The aim here is to find at which pressure the mean nearest-neighbour distance of In4SbAsP2 (P-4m2) comes to 2.619 Å, within 0.005 Å. I answer this with MACE-MPA-0 calculations in MACE. Calculations can be carried out only at the following settings: 0, 2, 4, 6 and 8 GPa.

The first run, at 0 GPa, gave 2.646 Å. It is known that pressure usually brings the atoms closer together. As my value so far was too high, I moved to 2 GPa, where the calculation gave 2.616 Å. This is close enough to 2.619 Å to fall within the tolerance, so no further runs were needed.